At which biaxial strain in the (111) plane does the maximum zone-centre phonon frequency without LO shift of WS3 (ReO3 type) come to 383.33 cm⁻¹, within 4.00 cm⁻¹? The question is addressed by calculations with rev-vdW-DF2, carried out in CP2K. Because the runs were restricted to -2.4, -1.2, 0, +1.2 and +2.4 %, intermediate settings are not considered here.

At 0 %, the initial calculation yields 375.61 cm⁻¹. The value is too low. Since one run alone does not indicate the direction, a second calculation follows at -1.2 %, yielding 397.49 cm⁻¹. The target 383.33 cm⁻¹ falls between the results for -1.2 % and 0 %, which are adjacent settings. Both miss the tolerance. Closest: 0 %, at 375.61 cm⁻¹. A straight line between the two results crosses the target near -0.4 %.